**Target ionisation energy of SiGe (zinc blende): scan over thickness of a hydrogen-capped film with (110) faces**

The task was to find the thickness of a hydrogen-capped film with (110) faces at which the ionisation energy of SiGe (zinc blende) reached 4.53 eV, within 0.02 eV. This was answered with calculations using PBEsol in Quantum ESPRESSO. Runs were limited to 3.9, 5.9, 7.8 and 9.8 Å, and the answer was sought among these settings only.

At 5.9 Å, the first calculation gave 4.67 eV. This came out too high, but one run alone did not show the direction, so a second run followed at 7.8 Å, giving 4.54 eV. That result was close enough to 4.53 eV, so the search stopped after two runs.